The runs below seek the biaxial strain in the (001) plane at which SnSiO4 (Cmmm) has a strain normal to the plane of −1.180 %, within 0.100 %. All of them were carried out with PBEsol in CP2K 2026.2. Calculations in this data set can be run only at -2, -1, +1 and +2 %, and no intermediate settings are available.

The first run, at +1 %, gives −0.636 %.

The value so far was too high, and since a crystal that is stretched in a plane usually gets thinner across it, the search moved to +2 %, which gave −1.226 %.

The result falls within the tolerance around the target −1.180 %, which ended the search after two runs.